Search for the share of Cd replaced by Hg that brings the Debye temperature of CdTe (zinc blende) to 190.4 K, within 3.0 K, using Stillinger-Weber calculations in LAMMPS. We are restricted to 0, 25, 50, 75 and 100 %. Any other setting cannot be run.

Began at 50 % and got 161.3 K. The value is too low, but a single run gives no direction. Tried 25 % next and got 174.5 K. Moving on in the same direction to 0 %, since the last step fell short, gives 189.2 K. That meets the target of 190.4 K within tolerance. No further runs needed.

For reference, the full list of runs, in the sequence they were done:

| share replaced (%) | elastic Debye temperature (K) |
|---|---|
| 50 | 161.3 |
| 25 | 174.5 |
| 0 | 189.2 |